The task is to find, among 10 crystals that contain phosphorus, one with a band gap within 0.070 eV of 1.850 eV. Each candidate requires a separate LAK calculation in VASP. Structures: relaxed with r2SCAN prior to these calculations.

Known mean atomic mass of the candidates:

\begin{tabular}{lr}
\hline
candidate & mean atomic mass (u) \\
\hline
TiP2S6 (Fdd2) & 33.6 \\
GaInAsP (Cm) & 72.6 \\
TaP (I4\_1md) & 106.0 \\
AlGaInP3 (P3m1) & 50.7 \\
TaNbP2 (Cm) & 84.0 \\
Al2InBP4 (Cm) & 37.9 \\
AlIn2Bi2P (I-4m2) & 117.6 \\
Nb3AsP2 (Cm) & 69.3 \\
TaWMoP3 (Cm) & 92.3 \\
Al4As2PN (R3m) & 37.8 \\
\hline
\end{tabular}

Rule from earlier results, limited to crystals that contain phosphorus: a higher mean atomic mass mostly goes with a smaller band gap. This rule guides the choice.

TaNbP2 is calculated first. Its band gap is 0.000 eV. Too low. Next: TiP2S6, with a lower mean atomic mass (33.6 u). Result: 1.824 eV. This is the crystal sought. The search is complete after two runs.